The task is to find the pressure at which Ga2O3 (R-3c) has a lattice parameter c of 13.49 Å, within 0.01 Å. For this, calculations are made with PBE in VASP. Calculations can be run only at the following settings: 0, 1.5, 3 and 6 GPa.

To begin with, a calculation is made at 0 GPa. It gives 13.64 Å. The result obtained so far is too high. This can be corrected by using the fact that pressure usually shortens the lattice parameters. On that basis 1.5 GPa is chosen, giving 13.60 Å. From the last two runs, a straight line gives about 5.6 GPa for the target. The closest available setting, 6 GPa, is chosen, and 13.48 Å is found. The required accuracy has been reached, and the search is finished with three runs.